**The volume per atom of TaVRu2 (P4/mmm) as a function of the biaxial strain in the (001) plane**

At which biaxial strain in the (001) plane does the volume per atom of TaVRu2 (P4/mmm) reach 14.10 Å³, within 0.01 Å³? We answer this with PBEsol calculations in SIESTA 5.4.2. Runs can be carried out at -2.25, -1.5, -0.75 and 0 % but not in between or beyond these settings.

The first run, at 0 %, gives 14.35 Å³.

It is well established that stretching a crystal usually gives it more volume. With the current value too high, the sensible next choice is -0.75 %, and it yields 14.27 Å³.

A linear estimate from the last two results puts the target near -2.34 %. We therefore run at -2.25 %, the closest available setting, and obtain 14.10 Å³.

The result falls within the tolerance, which completes the search in three runs.

The following table brings together each of the runs described above, kept in their original order.

| strain (%) | volume per atom (Å³) |
|---|---|
| 0 | 14.35 |
| -0.75 | 14.27 |
| -2.25 | 14.10 |